Which of 15 crystals that contain gallium has a volume per atom of 17.4 Å³, within 0.6 Å³? The search answers this by calculating one candidate at a time with PBE+D4 in CP2K 2026.2.

For every candidate, the mean atomic mass is already known. It is given in the table below.

```
candidate,structure,mean atomic mass (u)
GaP,NiAs type,50
Al3Ga2P5,I-4m2,38
GaSb,zinc blende,96
Al2GaSb2As,P3m1,74
Al2GaInN4,Cm,37
GaInP2,P-4m2,62
AlGa2Sb3,P3m1,89
GaSe,NiAs type,74
GaAlSb2,P-4m2,85
GaBi,wurtzite,139
GaAlP2,P-4m2,40
GaInSbAs,Pm,95
GaS,NiAs type,51
Ga7SbAs7P,Cm,73
Ga3PN2,Amm2,45
```

Among crystals that contain gallium, a higher mean atomic mass mostly goes with a larger volume per atom. The search uses this to pick candidates.

The search starts with GaP. The result is 16.7 Å³.

The value is below the target. The next candidate should have a higher mean atomic mass. GaS has 51 u, and it gives 17.7 Å³.

The result matches the target of 17.4 Å³ within the tolerance. The search ends with this crystal.